## Matching a target band gap within crystals of space group Pm

This entry searches 12 crystals of space group Pm for one whose band gap is 0.8 eV to within 0.1 eV. Candidates are calculated one after another with LDA, using CP2K 2026.2. All structures were first relaxed with r2SCAN, and the properties were then calculated on those geometries.

The candidates are listed below together with their known mean atomic mass.

```
candidate     mean atomic mass (u)
MgZn5TeSe3S2                 64.99
ScGa3N4                      38.77
Al3Ga2In3N8                  42.31
In4SbAsP2                    89.74
SiGe3Sn2N8                   42.53
Zn3CdTe2Se2                  90.21
Zr3TiSi4                     54.23
YSc4In3N8                    45.33
ScAl3N4                      22.74
Si4GeC3                      27.63
Al3Ga3In2N8                  39.49
ScIn3N4                      55.68
```

Earlier results for crystals of space group Pm point to a tendency for the band gap to be smaller when the mean atomic mass is higher, and the search makes use of this.

First to be calculated is MgZn5TeSe3S2, which comes out at 0.6 eV. Since the result lies below the target, the next candidate should have a lower mean atomic mass. The crystal Zr3TiSi4, with 54.23 u, gives 0.0 eV. For Zr3TiSi4 the result departed from the target against expectation, showing that the mean atomic mass is only part of the picture. The search carries on from here. Since the result lies below the target, the next candidate should have a lower mean atomic mass. The crystal ScGa3N4, with 38.77 u, gives 2.2 eV. A straight line through the last two results puts the target at a mean atomic mass of about 48.61 u. Of the candidates left, YSc4In3N8 comes nearest, at 45.33 u, and gives 0.8 eV. This meets the target of 0.8 eV within the tolerance, so this crystal is the match, after four runs.